The question is which biaxial strain in the (10-10) plane gives SiC (wurtzite) an effective hole mass of 0.677 mₑ, allowing 0.007 mₑ. It is settled by AM05 calculations in SIESTA. The data cover the settings -1.2, 0, +1.2 and +2.4 % and no others.

Starting at 0 % yields 0.745 mₑ. This is too high. A single run does not show which way to go, so a second run is made at −1.2 %. It gives 0.787 mₑ. A straight line through the last two runs reaches the target at about +1.9 %. The nearest available setting is +2.4 %, which gives 0.654 mₑ. The target now lies between the results at 0 % and +2.4 %, so the next run is at +1.2 %, between them. It gives 0.680 mₑ. Here the result is close enough to 0.677 mₑ to fall within the tolerance, which ends the search. By interpolation, the setting for exactly 0.677 mₑ is about +1.34 %.